We want to find the pressure at which HfB2 (P6/mmm) has a maximum zone-centre phonon frequency without LO shift of 835 cm⁻¹, allowing a tolerance of 2 cm⁻¹. The calculations use r2SCAN in the unnamed code. Only the settings 0, 2.5, 5, 7.5 and 10 GPa were available for the runs.

Starting at 0 GPa, we obtain 814 cm⁻¹.

Since the value from the first run is too low and that run already used the end of the range, every remaining candidate lies on one side. The next candidate, 5 GPa, gives 835 cm⁻¹. This is within the tolerance, and the search ends with two runs in total.